Hf2TiSiO8 (I-4m2): choice of shear strain between [110] and [001] for a target effective hole mass

LAK calculations in VASP are used to find the shear strain between [110] and [001] that gives Hf2TiSiO8 (I-4m2) an effective hole mass of 4.45 mₑ. A result within 0.01 mₑ counts as a match. No setting other than 0, +1.2, +2.4 and +3.6 % is open for a run.

The first run, at 0 %, gives 4.65 mₑ. The first run sat at the edge of the available settings. It came out too high. Settings on only one side are left to try. The run with +1.2 % gives 4.64 mₑ. Not far enough yet. The next setting is +2.4 %, further in the same direction. It gives 4.55 mₑ. A linear estimate from the last two runs puts the target near +3.7 %. The run is made at +3.6 %, the closest available setting. The result is 4.45 mₑ. That is within the allowed distance from 4.45 mₑ. The search is complete.